# Selecting among crystals of space group P-3m1 that contain palladium by Debye temperature

This section follows a search through 10 crystals of space group P-3m1 that contain palladium for a Debye temperature of 345.40 K, with a tolerance of 3.00 K, where each candidate was calculated in turn with EAM in LAMMPS. The following table gathers the volume per atom of the candidates, taken from earlier calculations.

```
candidate  volume per atom (Å³)
FeNi4Pd                  11.835
Co5Pd                    11.887
Ni2Pd                    12.482
CoCuPd                   12.841
Ni5Pd                    11.764
NiPd                     13.153
FePd                     13.422
Fe3Co2Pd                 11.949
Co3Pd2                   12.808
Fe5Pd                    12.481
```

Earlier results for crystals of space group P-3m1 that contain palladium show that those with a larger volume per atom mostly have a lower Debye temperature, and this guided the choice of candidates.

The first calculation, for FePd, gives a Debye temperature of 305.29 K. The value is too low, which points to a crystal with a smaller volume per atom, and Co3Pd2, whose volume per atom is 12.808 Å³, yields 346.92 K. The search closes with Co3Pd2, whose value of 346.92 K meets the target of 345.40 K, after two runs.